### A survey of crystals that contain hafnium for a chosen mean nearest-neighbour distance

We seek, among 12 crystals that contain hafnium, a crystal whose mean nearest-neighbour distance equals 2.26 Å to within 0.03 Å, calculating the mean nearest-neighbour distance of each candidate in turn with GPAW using WC. The following table records the mean atomic mass, already known for every candidate.

| candidate | structure | mean atomic mass (u) |
|---|---|---|
| HfInAu | half-Heusler | 163 |
| HfCo | CsCl type | 119 |
| HfC | P6_3/mmc | 95 |
| HfSiN2 | P4/mmm | 59 |
| Zr3HfO8 | P-4m2 | 48 |
| BaSrHf2O6 | Fm-3m | 68 |
| HfPbO3 | P4mm | 87 |
| HfRu | CsCl type | 140 |
| HfB2 | P6/mmm | 67 |
| HfInIrRu | F-43m | 147 |
| HfTaC2 | P4/mmm | 96 |
| HfS2 | Fd-3m | 81 |

Among crystals that contain hafnium, earlier results indicate that a higher mean atomic mass mostly goes together with a larger mean nearest-neighbour distance, which served as a guide in selecting the next candidate. The first calculation, for HfInIrRu, returns 2.78 Å. The value lies above the target, which points to a candidate whose mean atomic mass is lower. For HfS2, with 81 u, the result is 2.54 Å. Too high a result leads next to Zr3HfO8, whose mean atomic mass of 48 u is lower, and the calculation gives 2.07 Å. Drawing a straight line through the two most recent results places the target at a mean atomic mass of roughly 61 u, which leads to HfSiN2 (59 u) and a result of 2.22 Å. The linear estimate points to a mean atomic mass of about 62 u, and among the crystals still available HfB2, at 67 u, lies closest. It gives 2.04 Å. The result for HfB2 has moved away from the target, contrary to the rule of thumb, so the mean atomic mass is evidently not all that matters. As the result falls short of the target, the search turns to a crystal with a higher mean atomic mass, namely BaSrHf2O6 (68 u), and obtains 2.24 Å. This value matches the target of 2.26 Å within the tolerance, so this crystal is the one sought.